### Finding the share of Rb replaced by Cs at which Rb (bcc) attains a chosen volume per atom

At what share of Rb replaced by Cs does Rb (bcc) reach a volume per atom of 96.4 Å³, within 1.0 Å³? I addressed this with a series of PBEsol calculations in VASP 6.6.1. Calculations can be carried out only at the following settings: 0, 25, 50, 75 and 100 %.

The first run, at 0 %, gave 86.1 Å³.

My first run, at an end of the range of settings, fell short of the target. With every remaining setting on one side of it, I continued with 25 % and obtained 90.9 Å³.

The last two runs, joined by a straight line, point to about 54 %. At 50 %, the closest available setting, I obtained 96.2 Å³.

The result agrees with the target within the tolerance, and the search was complete after three runs.